An entropy at 298 K target and a screen of crystals of space group P6_3/mmc

The question is which of 12 crystals of space group P6_3/mmc has an entropy at 298 K of 33.99 J/(K·mol of atoms), within 1.00 J/(K·mol of atoms). The entropy at 298 K is calculated with PET-OMAD-S in UPET, one candidate at a time. Below is the mean atomic mass of each candidate, which is known in advance.

```
candidate	mean atomic mass (u)
Ge	72.6
ZrOs2	157.2
Cu	63.5
RbAuTe	136.7
Ti2Sn	71.5
Au	197.0
ReB2	69.3
HfAlPd2	104.6
InCuO2	52.6
Li3P	12.9
Ti3Ga	53.3
Nb2BAs	67.9
```

The choice is guided by a trend seen in earlier results for crystals of space group P6_3/mmc: a higher mean atomic mass mostly goes with a higher entropy at 298 K.

First up is Ti2Sn, which gives 31.46 J/(K·mol of atoms). The value falls short, so the choice falls on Ge, which has a higher mean atomic mass of 72.6 u. It gives 33.19 J/(K·mol of atoms). It falls within the tolerance, so the crystal has been found.